The aim was to identify, among 11 crystals that contain oxygen, a crystal whose density is 2.0 g/cm³ to within 0.2 g/cm³, with each candidate calculated in turn by PBE in VASP. The mean atomic mass of each candidate, which was already known, is listed in the following table.

```
candidate                  mean atomic mass (u)
Na2LiN3O6 (Imm2)                          15.91
TlCuPb2O5 (P4/mmm)                        84.70
ScAl2GaO6 (Cm)                            26.46
LaAl2BiO6 (P-3m1)                         49.78
NaTaO3 (cubic perovskite)                 50.39
Na7InO4 (Cmmm)                            28.31
CaZnCd2O4 (P1)                            49.28
Mg3Zn5O8 (Amm2)                           32.99
Ba2Hf2SO5 (Pmmm)                          74.37
MgCdO2 (Cm)                               42.18
Cd2Bi2O7 (C2/m)                           68.62
```

Earlier results for crystals that contain oxygen show that those with a higher mean atomic mass mostly have a higher density. This guides the choice among the candidates.

We began with Na7InO4, whose density comes out as 2.6 g/cm³. With the result above the target, we turned to ScAl2GaO6, whose mean atomic mass of 26.46 u is lower, and found 4.3 g/cm³. For ScAl2GaO6, the result moved away from the target rather than toward it, indicating that more than the mean atomic mass is at play. Being too high, this led us to a candidate with a lower mean atomic mass, namely Na2LiN3O6 (15.91 u), for which the calculation gives 2.0 g/cm³. The search therefore ends with this crystal, which is the one that was sought.